The question is which of 9 films that contain germanium has a work function of 4.9 eV, within 0.1 eV. We calculate the work function one candidate at a time with PBE in GPAW.

For each candidate, the mean nearest-neighbour distance from earlier calculations is listed below.

| candidate | crystal structure | film | mean nearest-neighbour distance (Å) |
|---|---|---|---|
| TiPtGe(110) | half-Heusler | 6.4 Å | 2.542 |
| Si2GeSnC2(100) | I-4m2 | 5.3 Å | 2.033 |
| NiPd2RuGe2(001) | P-4m2 | 13.0 Å | 2.497 |
| PdGe(010) | Pnma | 3.6 Å | 2.539 |
| SrRh2Ge2(101) | I4/mmm | 3.9 Å | 2.558 |
| Cu2GeSe3(010) | Imm2 | 17.8 Å | 2.395 |
| LiInAgGe(110) | – | 9 Å, In at the surface | 2.850 |
| TiTaSi2Ge2(100) | C2 | 4.3 Å | 2.603 |
| WMoSi2Ge2(010) | Amm2 | 7.0 Å | 2.558 |

For films that contain germanium, earlier results point to a trend: as the mean nearest-neighbour distance goes up, the work function mostly goes down. So a larger mean nearest-neighbour distance suggests a smaller work function, and we pick accordingly.

1. Starting with PdGe(010), we get a work function of 4.7 eV.
2. We fell short, so the next pick has a smaller mean nearest-neighbour distance. That is Cu2GeSe3(010), with 2.395 Å, giving 4.8 eV.

That matches the target of 4.9 eV, and the search ends with this crystal.